The aim here is a lattice parameter c of 8.6397 Å for Ag2Pd (Immm), to within 0.0090 Å, by adjusting the pressure. Each trial is a calculation with PBE in VASP 6.6.1. The calculations can only be carried out at a fixed set of settings, namely 0, 3, 6 and 9 GPa.

The search opens at 3 GPa, with a result of 8.5689 Å. The value so far is too low. Since pressure usually shortens the lattice parameters, the next setting to try is 0 GPa, on the side this points to. It gives 8.6399 Å. With this, the target of 8.6397 Å is met within the tolerance, and no further runs are needed. Interpolated between the runs, the point of exactly 8.6397 Å lies near 0.01 GPa.